## Which thickness of a film with (10-10) faces yields the wanted electron affinity for ZnO (wurtzite)

At what thickness of a film with (10-10) faces does ZnO (wurtzite) have an electron affinity of 4.91 eV, within 0.02 eV? HSE06@PBE runs in GPAW 26.7.0 are used to find out. The crystal structures were relaxed beforehand with PBE. Runs are possible only at 5.7, 8.5, 11.4 and 14.2 Å.

At 8.5 Å, the first result is 4.71 eV. Too low so far. With a single point the direction is unknown, so 14.2 Å is tried next, giving 4.91 eV. This lies within the tolerance. Done in two runs.